## The electronic permittivity of crystals that contain germanium and the search for a target value

Which of 12 crystals that contain germanium has an electronic permittivity of 5.793, within 0.300? To answer this, we run PBEsol calculations in VASP 6.6.1, one candidate at a time.

The following table shows the band gap of the candidates, which earlier calculations provide.

```json
[
  {"candidate": "TaIrGe (half-Heusler)", "band gap (eV)": 0.91},
  {"candidate": "TiGeO3 (cubic perovskite)", "band gap (eV)": 2.02},
  {"candidate": "TiGeO4 (P2_1/c)", "band gap (eV)": 1.45},
  {"candidate": "Zn2GeO4 (spinel)", "band gap (eV)": 1.40},
  {"candidate": "SiGe3O8 (P2/m)", "band gap (eV)": 2.20},
  {"candidate": "CsKGeF6 (P3m1)", "band gap (eV)": 6.01},
  {"candidate": "ZnGeO2 (Pm)", "band gap (eV)": 1.70},
  {"candidate": "Mg2SiGeO6 (R3)", "band gap (eV)": 4.66},
  {"candidate": "Si2GeN4 (R3m)", "band gap (eV)": 2.52},
  {"candidate": "Si2GeSnO8 (Pm)", "band gap (eV)": 2.28},
  {"candidate": "SiGe2SnO8 (C2)", "band gap (eV)": 2.91},
  {"candidate": "La2MgGeO6 (R-3)", "band gap (eV)": 4.44}
]
```

Earlier results for crystals that contain germanium show that those with a larger band gap mostly have a lower electronic permittivity. I use this to guide the choice.

1. We start with Mg2SiGeO6, whose electronic permittivity comes out at 3.398.
2. The value falls short of the target. We therefore try La2MgGeO6, which has a smaller band gap of 4.44 eV, and obtain 4.736.
3. With the result below the target, we turn to a smaller band gap. The candidate SiGe2SnO8 has a band gap of 2.91 eV and gives 2.950.
4. For SiGe2SnO8, the result departs from the target, which the rule of thumb does not predict. Other factors besides the band gap play a role, so we continue. To raise the result, we look for a crystal with a smaller band gap. TiGeO3, at 2.02 eV, gives 9.736.
5. The last two results suggest, by a straight line, a band gap of about 2.54 eV for the target. Among the candidates left, Si2GeN4 (2.52 eV) is nearest, and its result is 5.755.

The search stops here, after five runs, because this crystal meets the target closely enough.